We looked among 12 crystals of space group P3m1 that contain arsenic for one whose mean nearest-neighbour distance came to 2.4743 Å, within 0.0200 Å, calculating one candidate after another with PET-OMat-S in UPET. Each candidate's mean atomic mass was already available and is listed below.

| candidate | mean atomic mass (u) |
|---|---|
| AlGaBAs3 | 55.4 |
| AlGa7As8 | 69.7 |
| AlGa2InAs2N2 | 57.4 |
| Al3SbAsN | 48.6 |
| AlGaAsP | 50.7 |
| B3SbAsP | 43.3 |
| Cs3SbAsI9 | 124.1 |
| BaMg2AsP | 58.4 |
| AlInAsP | 61.9 |
| Al3Ga3As4P2 | 54.3 |
| Al2Ga6AsP7 | 47.8 |
| AlTlAsP | 84.3 |

Among crystals of space group P3m1 that contain arsenic, a higher mean atomic mass had mostly gone together with a larger mean nearest-neighbour distance in earlier results. The search made use of this.

The calculation for Al3Ga3As4P2, the first candidate, gave 2.4354 Å. Too low, and the search moved to a higher mean atomic mass, choosing AlGa2InAs2N2 (57.4 u), which gave 2.1734 Å. AlGa2InAs2N2 went against the rule of thumb and moved the result away from the target. Other factors besides the mean atomic mass were at work, and the search continued. Since the value was below the target, AlGa7As8 was tried next, with a higher mean atomic mass of 69.7 u. The result was 2.4873 Å. This crystal met the target, and the search ended there.